The biaxial strain in the (010) plane is sought at which MnNi2Pt (Pmm2) has a volume per atom of 12.424 Å³, within 0.010 Å³, using calculations with SevenNet-0 in SevenNet. No settings other than -2.4, -1.6, -0.8 and 0 % were accessible to the calculations.

A first calculation at 0 % gives 12.571 Å³. The result is too high, and because stretching a crystal usually gives it more volume, the search moves to −0.8 %, where the value is 12.501 Å³. Drawn through the last two runs, a straight line meets the target at about −1.68 %. The next run is at −1.6 %, the nearest setting, and gives 12.427 Å³. At −1.6 %, the result of 12.427 Å³ lies within the tolerance, and the search ends after three runs.